An elastic constant C11 of 74.12 GPa, within 9.00 GPa, is looked for among 10 crystals of space group P-4m2. Candidates are calculated singly with PET-OMat-S in UPET.

Values of mean nearest-neighbour distance, known for each candidate from previous calculations, are summarised in the following table.

| candidate | mean nearest-neighbour distance (Å) |
|---|---|
| Cd2TeSe | 2.75 |
| TiTlCuN2 | 2.20 |
| ScAlGa2N4 | 1.97 |
| Ti2Al3Co3 | 2.62 |
| Mn3Co3Sn2 | 2.68 |
| ZrNbO4 | 2.08 |
| Ga2AsN | 2.16 |
| MnAl2FeSn2 | 2.60 |
| Fe3Co3Pt2 | 2.59 |
| La2FeRuSi2 | 2.61 |

Previous calculations on crystals of space group P-4m2 mostly show a lower elastic constant C11 for those with a larger mean nearest-neighbour distance. The search was guided accordingly. The first candidate is La2FeRuSi2, for which 155.95 GPa is obtained. Too high a value is found, so the search moves to a larger mean nearest-neighbour distance. For Cd2TeSe, with 2.75 Å, 63.56 GPa is obtained. Following a straight line through the last two results, a mean nearest-neighbour distance of about 2.73 Å should fit. Mn3Co3Sn2, with 2.68 Å, is the nearest remaining and gives 143.68 GPa. Search outcome: no match. According to the guiding rule and the values computed so far, the wanted crystal should have a mean nearest-neighbour distance in the range 2.68 Å to 2.75 Å. No candidate left untested falls within this range. The closest value, 63.56 GPa, was given by Cd2TeSe.